The aim of this part was to find the biaxial strain in the (111) plane at which the volume per atom of SrTiO3 (cubic perovskite) reached 12.40 Å³, within 0.03 Å³. To answer this, calculations were run with PBE in VASP 6.6.1. Calculations could be done only for the settings -1, 0, +1 and +2 %, and no values between or beyond these were available.

A first run was made at 0 %. It gave 12.24 Å³.

At this point the value was too low. From physics, stretching a crystal usually gives it more volume. Following this, +1 % was run next and gave 12.42 Å³.

This result was close enough to the target of 12.40 Å³, and the search was stopped after two runs.

By interpolating between the runs, I estimated that exactly 12.40 Å³ would be reached at about +0.89 %.